We want to know at which thickness of a film with (001) faces the density of states near the Fermi level of WMo (P2_1/m) reaches 1.050 states/eV per atom, within 0.020 states/eV per atom. We answer this with PBE calculations in Quantum ESPRESSO. Runs are available at 5.2, 10.4, 15.6 and 20.7 Å and at no other settings.

At 15.6 Å, the starting point, the calculation yields 0.638 states/eV per atom. The result is lower than wanted. Which way to move is not yet known from one run, so the next calculation is at 10.4 Å. It gives 0.741 states/eV per atom.

The last step went the right way but not far enough, so the next run is at 5.2 Å, further on. It gives 1.052 states/eV per atom. That is within the tolerance, and the search stops here, after three runs in total.